We look for the strain along [0001] under uniaxial stress that brings the volume per atom of Ge2SnPb (R3m) to 30.323 Å³, within 0.010 Å³, using MACE-MPA-0 calculations in MACE. Runs are possible only at the following settings: -0.5, 0, +0.5 and +1 %.

The first run, at +1 %, gives 30.465 Å³. 0 % is chosen next, because the value is too high and stretching a crystal usually gives it more volume. It gives 30.322 Å³. The result is close enough to 30.323 Å³, and the search is complete after two runs. Exactly 30.323 Å³ would lie at about +0.007 %, by interpolation between runs.